The aim here is to find the share of N replaced by C at which BN (P-6m2) has a maximum gap near the Fermi level of 3.16 eV, to within 0.04 eV. The runs were done with r2SCAN+rVV10 in the unnamed code. Bear in mind that we can only look at 0, 3.12, 5.56 and 12.5 %, since those are the settings for which runs can be done here.

The search begins at 0 %, which gives 4.86 eV. The first run sat at one end of the available settings and its value came out too high. That leaves only the settings on one side, so the next run uses 3.12 %, which gives 3.24 eV. The direction was right, but the step fell short. The next run, at 5.56 %, gives 3.15 eV. That meets the target within the tolerance, which ends the search after three runs.